**Elastic constant C33 among crystals that contain silver**

The task is to identify which of 10 crystals that contain silver has an elastic constant C33 within 5 GPa of 164 GPa, calculating the elastic constant C33 with MACE-MPA-0 in MACE 0.3.16 for one candidate at a time.

For each candidate, the volume per atom is known from earlier calculations:

```
candidate	volume per atom (Å³)
Rb2AgI3 (P-3m1)	42.404
In2Co3Cu3Ag3Pd (P3m1)	16.714
TiAlAg2 (P4/mmm)	16.756
InAg5 (P-62m)	18.677
Al3CuAg (R3m)	15.730
Hf12CoAgBi4 (P-62m)	21.873
Al2CuAg (P3m1)	15.482
AlGaAg2S4 (I-42m)	21.860
AlAgSnTe4 (I-4)	34.736
Al3Ni2Ag3 (P4mm)	15.002
```

For crystals that contain silver, earlier results indicate that the elastic constant C33 is mostly lower where the volume per atom is larger. The choice of candidates follows this trend.

The first candidate is InAg5, with an elastic constant C33 of 114 GPa.

The result falls short of the target. Moving to a smaller volume per atom, we take Al3Ni2Ag3 (15.002 Å³), which gives 183 GPa.

From a straight line through the last two points, the target lies at a volume per atom of about 16.014 Å³, so Al3CuAg, the nearest remaining candidate at 15.730 Å³, is next and gives 135 GPa.

Too low. Next is Al2CuAg, whose volume per atom is smaller at 15.482 Å³. Result: 161 GPa.

This crystal meets the target of 164 GPa, and the search stops here.